Which of 9 crystals that contain antimony has a band gap of 1.374 eV, within 0.100 eV? Candidates are calculated one after another with HSE06@PBE in GPAW. The crystal structures were relaxed with PBEsol before these calculations.

The candidates are listed with their known mean atomic mass.

```
candidate     structure  mean atomic mass (u)
K3Na3Sb2O8           P2                    35
TaInBiSbO8           Cm                    63
Al2GaIn2Sb5          Cm                    96
NaSb             P2_1/c                    72
AlGa5Sb6             Pm                    92
AlIn4SbAs2P2         C2                    82
AlGa2Sb3         C222_1                    89
Al2GaSb2As           Cm                    74
AlBSbP             P3m1                    48
```

The choice is guided by a trend seen in earlier results for crystals that contain antimony: as the mean atomic mass rises, the band gap mostly falls.

The first candidate is Al2GaIn2Sb5, with a band gap of 1.003 eV. Too low. A lower mean atomic mass is chosen next, that of AlGa2Sb3 (89 u), which yields 1.145 eV. Since the value is too low, AlIn4SbAs2P2 is calculated next for its lower mean atomic mass of 82 u. The result is 1.040 eV. Contrary to the rule of thumb, AlIn4SbAs2P2 lies further from the target, which shows that the mean atomic mass alone does not decide. The search goes on. Since the value is too low, Al2GaSb2As is calculated next for its lower mean atomic mass of 74 u. The result is 1.386 eV. The crystal sought is thus identified after four runs.